Finding the strain along [001] under uniaxial stress that sets the volume per atom of HfTiSi2Ge2 (C2)

For HfTiSi2Ge2 (C2), the strain along [001] under uniaxial stress is adjusted until the volume per atom comes to 15.98 Å³, within 0.02 Å³. The volume per atom is calculated with r2SCAN in VASP 6.6.1. Runs are available only at -1.6, -0.8, 0, +0.8 and +1.6 %.

The first setting is 0 %. It gives 15.89 Å³.

So far the result is too low. Because stretching a crystal usually gives it more volume, the search moved to +1.6 %. That run gave 16.05 Å³.

A straight line through the last two results meets the target near +0.90 %. The run at +0.8 % gives 15.97 Å³.

This is within the tolerance of the target, so the search stops.